## Finding the share of La replaced by Y that gives LaTeO (Cmce) the wanted lattice parameter b

We're searching for the share of La replaced by Y that gives LaTeO (Cmce) a lattice parameter b of 6.300 Å, plus or minus 0.010 Å, by running r2SCAN in VASP at several settings. We can only run the calculation at a fixed set of settings, namely 0, 25, 50, 75 and 100 %.

So first we try 100 %. That gives 6.142 Å.

So the opening run was at the edge of the range, and it gave too low a value. There is no room to go further out, which means every remaining candidate is on one side. We take 75 % next and get 6.192 Å.

A linear estimate from the last two points puts the target near 21 %. So we go to 25 %, the closest available setting, and get 6.304 Å.

That meets the target: at 25 % we get 6.304 Å, after three runs in total.